## Screening crystals with the Heusler structure for a target maximum zone-centre phonon frequency without LO shift

Among 12 crystals with the Heusler structure, we seek one with a maximum zone-centre phonon frequency without LO shift of 338 cm⁻¹ ± 10 cm⁻¹, computing candidates in turn with PBE using VASP.

The volume per atom of each candidate is known from earlier calculations, as listed below.

```
candidate  volume per atom (Å³)
Ni2ReSn                   14.19
LiGaAg2                   16.21
ZnAl2Pd                   15.03
TaAgIr2                   15.98
LiZn2Ru                   13.67
AgAuHg2                   20.39
InCdSn2                   26.87
TaWMo2                    16.39
AlFe2Mo                   12.47
CuAg2Sn                   18.11
Sc2GaPt                   18.57
LiAg2Ge                   16.63
```

Earlier results show that crystals with the Heusler structure with a larger volume per atom mostly have a lower maximum zone-centre phonon frequency without LO shift. The selection follows this trend. AgAuHg2 is tried first, with a maximum zone-centre phonon frequency without LO shift of 92 cm⁻¹. The result falls short of the target. Next is AlFe2Mo, with a smaller volume per atom of 12.47 Å³, which yields 342 cm⁻¹. The search stops here: this is the crystal sought.